We asked at which biaxial strain in the (0001) plane the in-plane stress of GeSb4Te7 (P-3m1) reaches 1.335 GPa, to within 0.200 GPa, and answered this with rVV10 calculations in VASP. Only the settings -2.4, -1.2, +1.2 and +2.4 % are accessible in these calculations.

The first run, at -2.4 %, gives -1.722 GPa. Our value is too low. We know that more stretching needs more tensile stress, so the next setting to try is +1.2 %, and it yields 0.761 GPa. Fitting a straight line to the last two points gives an estimate of about +2.0 %. The next run is at the nearest available setting, +2.4 %, and gives 1.470 GPa. The result falls within the tolerance, which completes the search after three runs.

For reference, every run discussed so far is collected in the following table in the order it was made.

```
strain (%)	in-plane stress (GPa)
-2.4	-1.722
1.2	0.761
2.4	1.470
```